The question here is which biaxial strain in the (0001) plane sets the minimum direct gap of Li2BrCl (P3m1) to 5.059 eV, within 0.005 eV, and we answer it with PBEsol calculations in the unnamed plane-wave code. The available settings are -1, 0, +1 and +2 %, and no others.

The first run, at 0 %, gives 5.030 eV. Since the result is too low and one run does not fix the direction, a second run follows at +1 %. It gives 5.062 eV. The value falls within the tolerance, and the search concludes here. An interpolation between the runs places exactly 5.059 eV at about +0.91 %.